This search asks which of 10 crystals of space group P2_1/m reaches a volume per atom of 26.0 Å³, within 0.6 Å³. We use PET-MAD-S 1.6+D3(BJ) in UPET and calculate one candidate at a time. The mean atomic mass is already known for every candidate and is listed in the table below.

| candidate | mean atomic mass (u) |
|---|---|
| Sc2InN3 | 41.13 |
| HfS2 | 80.87 |
| MgCdI4 | 107.39 |
| TiS3 | 36.01 |
| RbHO | 34.16 |
| SiH9C3Cl | 7.76 |
| NaHO | 13.33 |
| ZrS3 | 46.85 |
| Sb4Se3S3 | 82.01 |
| ZrHfO4 | 55.62 |

Our choice was guided by earlier results for crystals of space group P2_1/m, which show that those with a higher mean atomic mass mostly also have a larger volume per atom.

1. The first candidate is HfS2, and its volume per atom comes out as 19.6 Å³.
2. This is too low, so we next take a crystal with a higher mean atomic mass: MgCdI4, whose mean atomic mass is 107.39 u. It gives 40.2 Å³.
3. If the result changes linearly with the mean atomic mass through the last two points, the target lies at about 89.11 u. We therefore take Sb4Se3S3, whose mean atomic mass of 82.01 u is the closest left, and get 26.2 Å³.

That matches the target of 26.0 Å³, and so this crystal is the one sought. The search took three runs in total.